For WO3 (P6/mmm), we searched for the pressure that brings the density to 6.56 g/cm³, allowing a deviation of 0.02 g/cm³, using PBE as implemented in the unnamed code. Runs are available at -2, -1, 0, 0.3, 0.7, 1.5, 3, 7.5 and 10 GPa and at no other settings.

Our first calculation was done at 0 GPa. It yields 6.29 g/cm³. The value so far is too low. Since pressure raises the density, the next run moved to 1.5 GPa, which gave 6.35 g/cm³. The linear estimate based on the last two runs is about 6.75 GPa. Running at 7.5 GPa, the nearest setting on offer, gives 6.55 g/cm³. This meets the target of 6.56 g/cm³ within the tolerance, which concludes the search.